### Search among crystals of space group I-42d for a target volume per atom

To find which of 11 crystals of space group I-42d has a volume per atom of 12.488 Å³ within 0.600 Å³, I calculated the candidates one by one with LDA in GPAW. For all candidates, the mean atomic mass is known beforehand. The values are listed below.

```
candidate  mean atomic mass (u)
CuBO2                        27
NaGaS2                       39
GaAlP2                       40
CuBiN2                       75
InCuTe2                     108
SiO2                         20
MgGeP2                       40
Mg2SeS                       40
InAlN2                       42
MgSiN2                       20
LiTlSe2                      92
```

To choose among the candidates, I relied on earlier results for crystals of space group I-42d: in these, the volume per atom is mostly larger where the mean atomic mass is higher.

Starting with CuBO2, I obtain 7.729 Å³.

To raise the result, I turned to InAlN2, which has a higher mean atomic mass of 42 u. Its result is 12.368 Å³.

This crystal is therefore the one I was looking for.